Here is the question. At which pressure does the mean nearest-neighbour distance of La2TiPbO6 (R-3) reach 2.110 Å, within 0.001 Å? We answer it with PBE calculations in CP2K 2026.2. Nothing between the listed points is computed. The available settings are 0, 1.5, 3 and 4.5 GPa.

At 0 GPa, the first run gives 2.126 Å.

The value came out too high. What we know is that pressure usually brings the atoms closer together. So 1.5 GPa is the sensible next step. It gives 2.118 Å.

Use the last two points for a linear estimate. That gives about 3.0 GPa. The available setting nearest to it is 3 GPa, with 2.110 Å.

That result falls inside the tolerance. The search ends here, with three runs in total.